### Finding the biaxial strain in the (001) plane that gives InSb (I-4m2) a chosen density

Using PBEsol in VASP, we look for the biaxial strain in the (001) plane that brings the density of InSb (I-4m2) to 7.40 g/cm³, within 0.01 g/cm³. We can run calculations at -1, -0.5, 0, +0.5 and +1 % and at no other settings.

The first run, at 0 %, gives 7.35 g/cm³. The current value is too low. It is known that stretching a crystal usually lowers its density, so -0.5 % is the sensible next step. The run at -0.5 % gives 7.40 g/cm³. That is within the tolerance, and the search is complete.